Searching scandium vacancies for a target defect formation energy

Using PBE in VASP 6.6.1, we calculated the defect formation energy for one candidate at a time in order to find which of 13 scandium vacancies reaches 9.14 eV within 0.20 eV.

The table below gives the outward shift of the neighbours of every candidate as known from previous calculations.

| candidate | crystal structure | defect | mean outward shift of neighbours (Å) |
|---|---|---|---|
| LaScAl2O6 | Imm2 | Sc vacancy, cell of 39 atoms | 0.269 |
| Sc4GaInN6 | C2/m | Sc vacancy (site 2 of 2), cell of 23 atoms | 0.112 |
| Sc2In | P6_3/mmc | Sc vacancy (11-fold site), cell of 35 atoms | -0.092 |
| Sc3In2N5 | R-3m | Sc vacancy (site 1 of 2), cell of 29 atoms | 0.165 |
| ScFeO3 | R3c | Sc vacancy, cell of 39 atoms | 0.144 |
| ScAlN2 | C2/m | Sc vacancy, +1% biaxial strain in the (11-20) plane, cell of 35 atoms | 0.096 |
| ScNi2Si2 | I4/mmm | Sc vacancy, cell of 24 atoms | 0.000 |
| Sc4AlN5 | C2/m | Sc vacancy (site 1 of 2), cell of 29 atoms | 0.139 |
| Sc3AlGa2N6 | C2/m | Sc vacancy (site 2 of 2), cell of 35 atoms | 0.112 |
| ScN | zinc blende | Sc vacancy, cell of 31 atoms | 0.350 |
| Sc2ZnS4 | spinel | Sc vacancy, cell of 27 atoms | 0.098 |
| ScAu3 | P6_3/mmc | Sc vacancy, cell of 23 atoms | -0.021 |
| Sc2PBr3 | P4/mmm | Sc vacancy, cell of 23 atoms | 0.069 |

Earlier data for scandium vacancies suggest that the outward shift of the neighbours and the defect formation energy vary together: where the outward shift of the neighbours is larger, the defect formation energy is mostly higher as well. The choice of candidates followed this pattern.

For the first candidate, the Sc vacancy in Sc2ZnS4, the calculation gave 8.44 eV. Since the value was too low, the Sc vacancy in Sc4GaInN6 was calculated next, its outward shift of the neighbours of 0.112 Å being larger. The result was 8.96 eV. This crystal thus satisfies the target of 9.14 eV and concludes the search.